### Search of films that contain germanium for a wanted electron affinity

A crystal with an electron affinity of 3.910 eV, within 0.060 eV, was sought among 8 films that contain germanium. The electron affinity was calculated for one candidate after another with WC in SIESTA. For each candidate the mean nearest-neighbour distance was known beforehand from earlier calculations, as shown in the following table.

```
candidate          crystal structure                     film  mean nearest-neighbour distance (Å)
MgGeSb2(11-20)                  P3m1                    4.4 Å                                2.626
Mg3Ge2O5(001)                      –  10 Å, Ge at the surface                                2.076
Si2GeC(11-20)                   P3m1                    6.8 Å                                2.009
GeO2(0001)                    P3_121                    9.4 Å                                1.768
ZnCu2GeSe2S2(010)             Pmn2_1                   13.2 Å                                2.295
GeSnO4(001)                        –    8 Å, O at the surface                                1.904
GeSnTe2(110)                  P4/mmm                   12.2 Å                                2.885
Ge4SnTe4S(11-20)                 R3m                    4.2 Å                                2.708
```

Among films that contain germanium, earlier results indicate that the electron affinity is mostly smaller where the mean nearest-neighbour distance is larger. This served as a guide in the search. First, ZnCu2GeSe2S2(010) was calculated, with a result of 4.442 eV. The result exceeded the target, and MgGeSb2(11-20), whose mean nearest-neighbour distance was 2.626 Å, was chosen for its larger mean nearest-neighbour distance. It gave 4.166 eV. To bring the result down, Ge4SnTe4S(11-20) was taken next, as its mean nearest-neighbour distance of 2.708 Å is larger. It gave 3.880 eV. The tolerance is met, so this is the crystal that was being looked for.